At which biaxial strain in the (001) plane does the volume per atom of NbC (rock salt) reach 11.06 Å³, within 0.03 Å³? Calculations with PBEsol in VASP should answer this. Keep in mind that runs are restricted to 0, +0.8, +1.6 and +2.4 %.

The search begins at 0 %, with a result of 11.00 Å³. So far the result is too low. We know that stretching a crystal usually gives it more volume. That points to +1.6 %, which gives 11.30 Å³. Since the target falls between 0 % and +1.6 %, we try +0.8 %, in between, and get 11.15 Å³. This search comes up empty. The results for 0 % and +0.8 %, which are next to each other, bracket 11.06 Å³, but neither is within the tolerance. 0 % gets closest, at 11.00 Å³. A straight line between them crosses the target at roughly +0.32 %.